Task: among 8 crystals of space group Pmmn, locate one whose Young's modulus lies within 6 GPa of 130 GPa. Each candidate gets its own SevenNet-0 calculation in SevenNet. The table lists the volume per atom of every candidate, taken from earlier calculations.

| candidate | volume per atom (Å³) |
|---|---|
| NiPd | 13.28 |
| ScInN2 | 12.25 |
| NiCu2Sn | 13.71 |
| HfTiN2 | 10.73 |
| WSiGe | 14.55 |
| BaSrO4 | 15.92 |
| NiPd2Sn | 15.48 |
| Hf2GeSnO8 | 11.98 |

Within crystals of space group Pmmn, earlier results show that a larger volume per atom mostly means a lower Young's modulus. The search relies on this rule for these crystals only. The calculation for NiCu2Sn, our first pick, gives 67 GPa. Too low. We pick ScInN2 with a smaller volume per atom of 12.25 Å³ and obtain 208 GPa. Linear estimate: a volume per atom of about 13.06 Å³. Nearest remaining candidate: NiPd (13.28 Å³). Result: 129 GPa. This is the crystal we want, and the search ends.